The pressure at which SiGe2Pb (P3m1) reaches a given mean nearest-neighbour distance

The runs below search for the pressure that gives SiGe2Pb (P3m1) a mean nearest-neighbour distance of 2.4914 Å, allowing 0.0040 Å either way. They were done with PBEsol in CP2K. Calculations exist at 0, 1.5, 3, 4.5 and 6 GPa. Settings in between were not run.

The first setting tried is 4.5 GPa, and the result is 2.4590 Å. So far the value is too low. It is known that pressure usually brings the atoms closer together. This points to 3 GPa as the next setting, and the run there gives 2.4755 Å. Drawing a straight line through the last two results puts the target near 1.6 GPa. The closest setting that can be used is 1.5 GPa, and it gives 2.4938 Å. Since this falls within the tolerance, the search is complete.